### A search over crystals that contain lithium for a set longitudinal speed of sound

Which crystal has a longitudinal speed of sound of 4.622 km/s, within 0.090 km/s? There are 9 crystals that contain lithium to choose from. We calculate the longitudinal speed of sound for one at a time, with PBEsol in Quantum ESPRESSO. The table lists the volume per atom for each candidate. These values come from earlier calculations.

```json
[
  {"candidate": "Li4I3Cl", "structure": "Pm-3m", "volume per atom (Å³)": 23.759},
  {"candidate": "LiBr", "structure": "zinc blende", "volume per atom (Å³)": 24.470},
  {"candidate": "LiGaC", "structure": "half-Heusler", "volume per atom (Å³)": 10.002},
  {"candidate": "LiScPd2", "structure": "P4/mmm", "volume per atom (Å³)": 15.105},
  {"candidate": "LiZn", "structure": "Fd-3m", "volume per atom (Å³)": 13.796},
  {"candidate": "K3LiF4", "structure": "Pm-3m", "volume per atom (Å³)": 16.854},
  {"candidate": "LiAu3", "structure": "Cu3Au type", "volume per atom (Å³)": 15.796},
  {"candidate": "Li9BiSb2", "structure": "Immm", "volume per atom (Å³)": 17.497},
  {"candidate": "Li8TeS3", "structure": "Pm-3m", "volume per atom (Å³)": 16.796}
]
```

What do earlier results tell us? For crystals that contain lithium, the longitudinal speed of sound is mostly lower when the volume per atom is larger. We pick candidates with this in mind.

For LiBr, the first candidate, we get 3.144 km/s.

The value falls short of the target. Next is Li9BiSb2, with a smaller volume per atom, namely 17.497 Å³. The calculation gives 4.064 km/s.

Fit a straight line to the last two results. The target then lies at a volume per atom of roughly 13.268 Å³. So we take LiZn, whose volume per atom is 13.796 Å³. It gives 4.570 km/s.

The search ends here, since this crystal is the one we looked for.